### Selecting from sheets that contain indium by minimum direct gap

This brief records a search among 9 sheets that contain indium for a minimum direct gap of 2.36 eV (tolerance 0.04 eV). Each candidate is calculated in turn with GPAW 26.7.0 at the r2SCAN+D3(BJ) level.

The table below lists the mean nearest-neighbour distance of each candidate, taken from previous calculations.

```json
[
  {"candidate": "In2Te5", "form": "single layer", "mean nearest-neighbour distance (Å)": 2.8051},
  {"candidate": "Ga2In2Se3S", "form": "2 layers", "mean nearest-neighbour distance (Å)": 2.5088},
  {"candidate": "GaInTe2", "form": "turned 180°, Te over In", "mean nearest-neighbour distance (Å)": 2.6767},
  {"candidate": "Ga5InTe6", "form": "2 layers", "mean nearest-neighbour distance (Å)": 2.5722},
  {"candidate": "Ga3InSe4", "form": "single layer", "mean nearest-neighbour distance (Å)": 2.4759},
  {"candidate": "GaInTeSe", "form": "2 layers", "mean nearest-neighbour distance (Å)": 2.6277},
  {"candidate": "InTe", "form": "3 layers", "mean nearest-neighbour distance (Å)": 2.8070},
  {"candidate": "GaInS2", "form": "single layer", "mean nearest-neighbour distance (Å)": 2.4321},
  {"candidate": "GaIn5Se6", "form": "single layer", "mean nearest-neighbour distance (Å)": 2.5913}
]
```

In earlier results for sheets that contain indium, the mean nearest-neighbour distance and the minimum direct gap mostly move in opposite directions, so that a larger mean nearest-neighbour distance tends to accompany a smaller minimum direct gap. This informs the choice of candidate.

Calculation begins with Ga5InTe6, which gives 1.67 eV. The result is too low, so a crystal with a smaller mean nearest-neighbour distance is taken next: GaInS2, with a mean nearest-neighbour distance of 2.4321 Å. It gives 2.56 eV. Drawing a straight line through the last two points gives a mean nearest-neighbour distance of approximately 2.4636 Å. Among the candidates not yet calculated, Ga3InSe4 (2.4759 Å) is nearest, and it gives 2.39 eV. This crystal therefore meets the requirement, and the search concludes after three runs.